Matching a target Young's modulus within a set of crystals that contain aluminium

We have 14 crystals that contain aluminium and want the one with a Young's modulus of 128 GPa, allowing 8 GPa. The Young's modulus is calculated with MACE-MPA-0 in MACE 0.3.16 for one candidate at a time.

We start from the volume per atom of each candidate, which earlier calculations provide. The values are collected below.

```json
[
  {"candidate": "AlGa3In4N8 (Pm)", "volume per atom (Å³)": 13.6},
  {"candidate": "AlBiO3 (cubic perovskite)", "volume per atom (Å³)": 11.0},
  {"candidate": "Al4GaAs5 (Cm)", "volume per atom (Å³)": 23.4},
  {"candidate": "AlGa3PN3 (P3m1)", "volume per atom (Å³)": 13.3},
  {"candidate": "ScAl3In2N6 (P3m1)", "volume per atom (Å³)": 13.0},
  {"candidate": "AlAs (zinc blende)", "volume per atom (Å³)": 23.4},
  {"candidate": "Nb6AlSiC4 (P-6m2)", "volume per atom (Å³)": 13.4},
  {"candidate": "Ti3Ta3Al2C4 (P-3m1)", "volume per atom (Å³)": 12.9},
  {"candidate": "Al7Co2Ni5 (P2/m)", "volume per atom (Å³)": 11.9},
  {"candidate": "AlRu (P2_13)", "volume per atom (Å³)": 13.9},
  {"candidate": "Al6As3PN2 (P31m)", "volume per atom (Å³)": 17.6},
  {"candidate": "TaAlC2 (P4/mmm)", "volume per atom (Å³)": 10.7},
  {"candidate": "Al7NiCu4 (Pmmm)", "volume per atom (Å³)": 15.8},
  {"candidate": "Al3Ni (Cu3Au type)", "volume per atom (Å³)": 13.8}
]
```

Earlier results for crystals that contain aluminium show that those with a larger volume per atom mostly have a lower Young's modulus. We use this to guide the choice.

The first candidate is Al7Co2Ni5, and its Young's modulus comes out as 208 GPa. The result is above the target. We therefore pick a crystal with a larger volume per atom, Al7NiCu4 (15.8 Å³), and get 131 GPa. That is close enough to the target of 128 GPa, so the search ends with this crystal after two runs.